The band gap of 11 crystals of space group Cc is computed candidate by candidate at the PBE level in VASP 6.6.1 until a value of 1.429 eV within 0.100 eV is obtained. For each candidate, the mean nearest-neighbour distance obtained in earlier calculations is summarised in the table below.

```
candidate  mean nearest-neighbour distance (Å)
Al3As2P                                   2.42
BiSbTe3                                   2.94
GeSe4C                                    2.12
HfAu2S3                                   2.34
LaPd3I2N2                                 2.22
Li2GeS3                                   2.28
YAlO3                                     1.84
Al4As3P                                   2.43
InAuSn3                                   2.90
AlGa2N3                                   1.92
YInTe3                                    2.85
```

Candidates are selected on the basis that, for crystals of space group Cc, earlier results mostly link a larger mean nearest-neighbour distance with a smaller band gap.

A value of 2.431 eV is obtained for Li2GeS3, the first candidate. As the result is too high, Al3As2P is calculated next, its mean nearest-neighbour distance of 2.42 Å being larger. It yields 1.498 eV. With this value, the target of 1.429 eV is reached, and this crystal was taken as the answer after two runs.